Using GFN1-xTB in tblite, we search for the biaxial strain in the (001) plane at which HfSi4GeN8 (Pm) has a strain normal to the plane of -0.7 %, to within 0.1 %. Calculations are available only at -2.4, -1.2, +1.2 and +2.4 %.

At -2.4 %, the first calculation yields 1.6 %.

The value so far is too high. Since a crystal that is stretched in a plane usually gets thinner across it, the next run used -1.2 %, which gave 0.8 %.

A straight line through the two most recent points meets the target near +1.0 %. The run at +1.2 %, the nearest possible setting, yields -0.7 %.

This result lies within the tolerance, which ends the search after three runs.